This brief records a search among 10 crystals that contain bismuth for an elastic constant C13 of 57.79 GPa (tolerance 2.00 GPa). Each candidate is calculated in turn with UPET at the PET-MAD-S 1.6 level. For each candidate, the formation energy has already been calculated. These values are as follows.

```
candidate            formation energy (eV/atom)
SrMg2Bi2 (P-3m1)                         -0.770
CuAuSnBi (P3m1)                          -0.009
Zr5Bi4 (P6_3/mcm)                        -0.415
LiBiTe2 (R3m)                            -0.454
CuBiCl4 (R-3m)                           -0.737
Ag3Bi2AsSe6 (P-3m1)                      -0.231
Ga2InBi2As (I-4m2)                       -0.108
CuPd2Bi (P-6m2)                           0.004
LiBiCl6 (R-3)                            -0.993
AlWBi (I4mm)                              0.547
```

The selection is guided by a trend seen in earlier results for crystals that contain bismuth: those with a higher formation energy tend to have a higher elastic constant C13.

Calculation begins with CuBiCl4, which gives 27.09 GPa. The value lies below the target. Moving to a higher formation energy, the next choice is Ag3Bi2AsSe6 (formation energy: -0.231 eV/atom), with the result 47.20 GPa. The straight line through the two most recent results reaches the target near a formation energy of 0.035 eV/atom. CuPd2Bi, with 0.004 eV/atom, is the closest candidate left. Its result is 91.87 GPa. On a linear estimate from the last two results, a formation energy of roughly -0.175 eV/atom is required. The nearest remaining candidate is Ga2InBi2As, at -0.108 eV/atom, which yields 32.70 GPa. A straight line through the last two results puts the target at a formation energy of about -0.061 eV/atom. Of the remaining candidates, CuAuSnBi comes closest (-0.009 eV/atom), and it gives 59.27 GPa. The result for CuAuSnBi, 59.27 GPa, is within tolerance, completing the search after five runs.